For YHfC4 (Pmmm), we look for the biaxial strain in the (001) plane at which the in-plane stress comes to -3.027 GPa, allowing 0.600 GPa either way. We use PET-OMat-S in UPET 0.3.1 for each calculation. We can only run the calculations at the following settings: -1, -0.5, +0.5 and +1 %. Values in between are not available.

For a start, we try +1 %, which gives 5.366 GPa.

The value so far is too high. Since more stretching needs more tensile stress, the next run uses +0.5 %, and it gives 2.717 GPa.

The linear estimate from the last two runs is about -0.58 %. The closest setting we can use is -0.5 %, which gives -2.831 GPa.

This falls within the tolerance, so the search is finished.